At which biaxial strain in the (10-10) plane does the density of NaBiO2 (R-3m) come to 6.60 g/cm³, within 0.02 g/cm³? This is determined with PBE in VASP. No settings other than 0, +1.5, +3 and +4.5 % were considered in the runs.

The search is started at +3 %, which gives 6.74 g/cm³. So far the value is too high. +4.5 % is tried next, since stretching a crystal usually lowers its density. It gives 6.60 g/cm³. This result lies within the tolerance, so no further runs are made.